Adjusting strain along [100] under uniaxial stress to reach a target volume per atom in ZrO2 (P4_2/nmc)

Target for this search: a volume per atom of 11.119 Å³ for ZrO2 (P4_2/nmc), within 0.006 Å³, set by choosing the strain along [100] under uniaxial stress. The runs are done with PET-OMAD-S in UPET. We can run the calculations at -1, 0, +1 and +2 %, and at no other settings.

The first run, at 0 %, gives 11.081 Å³.

The value so far is too low. Because stretching a crystal usually gives it more volume, the next run uses +1 %, which gives 11.120 Å³.

That is close enough to 11.119 Å³, and the search stops after two runs.